# The biaxial strain in the (11-20) plane at which In3BiO6 (R3) has the wanted mean nearest-neighbour distance

I looked for the biaxial strain in the (11-20) plane at which the mean nearest-neighbour distance of In3BiO6 (R3) hits 2.1635 Å (tolerance 0.0009 Å), using PBEsol in VASP. Runs are only available at -2, -1, 0, +1 and +2 %.

At 0 % the result is 2.1613 Å. Stretching a crystal usually moves its atoms apart. With the current value too low, that points to +2 %, and the run there gives 2.1662 Å. Drawing a straight line through the last two results gives about +0.9 %. At +1 %, the closest setting, the result is 2.1639 Å. Close enough to 2.1635 Å, so that ends the search after three runs.